In this example we search 10 crystals that contain vanadium for one with a degree of spin polarisation near the Fermi level of 98.8 %, within 4.0 %. Each candidate's degree of spin polarisation near the Fermi level is calculated in turn with PBE+U in GPAW. The crystal structures used here had already been relaxed with PBEsol, which is a different method. The mean atomic mass is already known for all the candidates. It is listed below.

\begin{tabular}{lr}
\hline
candidate & mean atomic mass (u) \\
\hline
Sr2VBiO6 (P4/mmm) & 53 \\
CaVPbO4 (I4mm) & 52 \\
La2VCoS6 (P4/mmm) & 58 \\
VO2 (P4\_2/mnm) & 28 \\
La2VCoSe6 (P4/mmm) & 86 \\
Sr2VFeO6 (P4/mmm) & 38 \\
La2VCoO6 (P4/mmm) & 48 \\
V2InAgO6 (P4/mmm) & 42 \\
Sr2VSbO6 (P4/mmm) & 44 \\
VCuSeO (Pmm2) & 52 \\
\hline
\end{tabular}

Earlier results for crystals that contain vanadium show that those with a higher mean atomic mass mostly have a lower degree of spin polarisation near the Fermi level. We use this to guide our choice.

We begin with Sr2VSbO6, which gives a degree of spin polarisation near the Fermi level of 77.9 %.

Since the value is too low, we look for a lower mean atomic mass. Sr2VFeO6 has 38 u, and its result is 100.0 %.

This is within the tolerance, so this crystal is the one we were looking for.